Search for a chosen maximum zone-centre phonon frequency without LO shift among crystals of four elements

A maximum zone-centre phonon frequency without LO shift of 738 cm⁻¹, within 20 cm⁻¹, is sought among 11 crystals of four elements. Candidates are calculated one after another with PET-OMAD-S in UPET 0.3.1. Earlier calculations give the volume per atom of each candidate. The table below lists them.

| candidate | structure | volume per atom (Å³) |
|---|---|---|
| TaNb2VC4 | I-4m2 | 10.513 |
| Zr2Hf2TiN5 | I4mm | 11.190 |
| RbBa2PCl2 | P-6m2 | 34.490 |
| GaB2SbAs2 | P3m1 | 17.950 |
| SrMg2ZnIn | I4mm | 25.283 |
| Zn2CdHgTe4 | P3m1 | 31.169 |
| ScAlIn2N4 | P4mm | 11.338 |
| TiTaAl5W | P4/mmm | 15.683 |
| SrZnAsF | P4/nmm | 18.651 |
| Zr2Nb2RuN5 | R3m | 10.736 |
| PtPbTeSe | P4/mmm | 23.876 |

Earlier results for crystals of four elements suggest a rule. A larger volume per atom mostly comes with a lower maximum zone-centre phonon frequency without LO shift. Candidates were chosen with this in mind.

The first calculation, for RbBa2PCl2, gives 276 cm⁻¹. The result is too low. The next crystal, GaB2SbAs2, has a smaller volume per atom of 17.950 Å³. It yields 628 cm⁻¹. A linear estimate from the last two results gives a volume per atom of about 12.781 Å³. The closest remaining crystal is ScAlIn2N4, at 11.338 Å³. Its result is 729 cm⁻¹. This crystal is the one sought. The search needed three runs in total.